## Searching crystals of space group Pmm2 for a target volume per atom

Among 11 crystals of space group Pmm2, the crystal with a volume per atom of 18.868 Å³, within 0.400 Å³, was searched for by calculating candidates individually with PBEsol in GPAW.

The mean atomic mass, which is already known for every candidate, is listed below.

| candidate | mean atomic mass (u) |
|---|---|
| KHf2BiO6 | 70 |
| ZrMoSnC | 79 |
| Zn3BiP | 87 |
| Sc2TaNbAg4 | 99 |
| TiTaV2Si4 | 55 |
| Na2MgGeO4 | 26 |
| BaSrTiSnO6 | 49 |
| Ti3MoSi3Ge | 50 |
| Ge2SnPb3C2 | 114 |
| V2O5 | 26 |
| Si7C | 26 |

Earlier data for crystals of space group Pmm2 suggest that the mean atomic mass and the volume per atom vary together: where the mean atomic mass is higher, the volume per atom is mostly larger as well. The choice of candidates followed this pattern. The search started with Zn3BiP, yielding 21.461 Å³. To lower the value, a candidate with a lower mean atomic mass was selected. ZrMoSnC, with 79 u, gave 18.625 Å³. This crystal thus satisfies the target of 18.868 Å³ and concludes the search.